Tuning the minimum direct gap of TaNbO5 (Pm) by pressure

At which pressure does TaNbO5 (Pm) have a minimum direct gap of 2.87 eV? Tolerance 0.03 eV. Runs use LDA in Quantum ESPRESSO 7.5. We can compute at 0, 4, 8 and 12 GPa and at no other settings.

At 0 GPa the value is 2.62 eV.

The value from the first run was too low. That run was already at an end of the available settings. So the search moves to the one side left. Next is 4 GPa, with 2.86 eV. This is within the tolerance of the target. The search ends.